## Search for a target longitudinal speed of sound among crystals of space group Fm-3m

Which of 10 crystals of space group Fm-3m has a longitudinal speed of sound of 4.6 km/s, within 0.1 km/s? The longitudinal speed of sound is calculated with PBEsol in VASP 6.6.1, one candidate at a time.

For each candidate, the volume per atom from earlier calculations is given in the table.

| candidate | volume per atom (Å³) |
|---|---|
| Ba2FeWO6 | 13.0 |
| RbKCd2F6 | 17.1 |
| Cs2CdPbF6 | 19.9 |
| FeW3 | 14.6 |
| Rb2KAsF6 | 18.7 |
| Ba2RuSnO6 | 13.5 |
| Zn2FeH6 | 6.5 |
| CrMo3 | 14.4 |
| In2Ni6C | 11.7 |
| Sr2HfFeO6 | 11.9 |

Among crystals of space group Fm-3m, a larger volume per atom has mostly gone with a lower longitudinal speed of sound in earlier results, and the search uses this as a guide.

For the first candidate, Ba2FeWO6, the longitudinal speed of sound comes out as 5.7 km/s. The result exceeds the target. The next candidate therefore has a larger volume per atom: RbKCd2F6 (17.1 Å³), which gives 4.6 km/s. This crystal meets the target of 4.6 km/s within the tolerance, and the search stops.